Among 13 crystals that contain indium, a crystal is sought whose density of states at the Fermi level is 0.28 states/eV per atom, within 0.02 states/eV per atom. Each candidate is calculated in turn with PBEsol, using VASP 6.6.1. Earlier calculations give the mean nearest-neighbour distance of each candidate, listed below.

| candidate | mean nearest-neighbour distance (Å) |
|---|---|
| InSb (Immm) | 3.01 |
| YAlInSb3 (I4mm) | 2.87 |
| InSi (rock salt) | 2.77 |
| CaLa3In4 (I4mm) | 3.22 |
| YInN2 (P4/mmm) | 2.38 |
| YAlInP3 (I4mm) | 2.58 |
| InBSbN (P3m1) | 1.89 |
| AlInC (half-Heusler) | 2.50 |
| YAlInAs3 (I4mm) | 2.69 |
| InBi (zinc blende) | 2.91 |
| InBP2 (R3m) | 2.12 |
| InSb (I-4m2) | 3.03 |
| In2TeS (R-3m) | 2.89 |

Within crystals that contain indium, earlier data show that crystals with a larger mean nearest-neighbour distance mostly also have a higher density of states at the Fermi level. This is used to direct the search.

For the first candidate, YAlInAs3, the density of states at the Fermi level is found to be 0.42 states/eV per atom. As the value is above the target, AlInC is tried next, having a smaller mean nearest-neighbour distance (2.50 Å). It yields 0.28 states/eV per atom. This crystal is the one sought, and the search ends here.